The question addressed here is which of 11 crystals of space group P6_3/mmc reaches a mean nearest-neighbour distance of 2.309 Å, allowing a deviation of 0.050 Å. Candidates were calculated singly with PBE+D3(BJ) in Quantum ESPRESSO 7.5.

The known mean atomic masses of the candidates are as follows.

| candidate | mean atomic mass (u) |
|---|---|
| SiC | 20.0 |
| GeC | 42.3 |
| LaBr2 | 99.6 |
| GaS | 50.9 |
| NaI | 74.9 |
| InSe | 96.9 |
| ZnSe2 | 74.4 |
| Sn | 118.7 |
| LaTl2 | 182.6 |
| BiS2 | 91.0 |
| HgBiO2 | 110.4 |

In earlier results for crystals of space group P6_3/mmc, crystals with a higher mean atomic mass have mostly shown a larger mean nearest-neighbour distance. This observation is used to choose among the candidates. For LaTl2, the first candidate, the calculated mean nearest-neighbour distance is 3.172 Å. As the result exceeds the target, the search moves to a lower mean atomic mass. The next candidate, LaBr2 (99.6 u), yields 3.034 Å. To lower the result, a candidate with a lower mean atomic mass is needed. GeC, at 42.3 u, gives 1.862 Å. Linear estimate from the last two points: target at a mean atomic mass of about 64.2 u. Closest remaining candidate: ZnSe2, at 74.4 u. Result: 2.584 Å. Linear estimate from the last two results: a mean atomic mass of about 62.2 u. The closest remaining candidate is GaS, at 50.9 u. It gives 2.343 Å. This is the crystal that was looked for, and the search concludes after five runs.